A crystal with a chosen mean nearest-neighbour distance among crystals of two elements

Which of 11 crystals of two elements has a mean nearest-neighbour distance of 2.056 Å, within 0.030 Å? We calculate the mean nearest-neighbour distance for one candidate at a time, using MACE-MPA-0 in MACE.

The mean atomic mass of each candidate is already known. It is listed below.

\begin{tabular}{lr}
\hline
candidate & mean atomic mass (u) \\
\hline
Al2Fe (I4/mmm) & 37 \\
BP (zinc blende) & 21 \\
V3Ga (Pm-3n) & 56 \\
SiC (Imm2) & 20 \\
CuSn4 (Ccce) & 108 \\
Ti3N2 (R-3c) & 34 \\
Ti3Au (Pm-3n) & 85 \\
ReO3 (P6\_322) & 59 \\
CuBr (zinc blende) & 72 \\
NiW (P4/mmm) & 121 \\
Si2Ge3 (R3m) & 55 \\
\hline
\end{tabular}

I used a trend from earlier results for crystals of two elements. In these, a higher mean atomic mass mostly comes with a larger mean nearest-neighbour distance.

The first candidate is BP. Its mean nearest-neighbour distance comes out as 1.961 Å. This is too low. So we pick a crystal with a higher mean atomic mass: Ti3N2, with 34 u. It gives 2.070 Å. This result is within the tolerance, so the search is over. This is the crystal we wanted.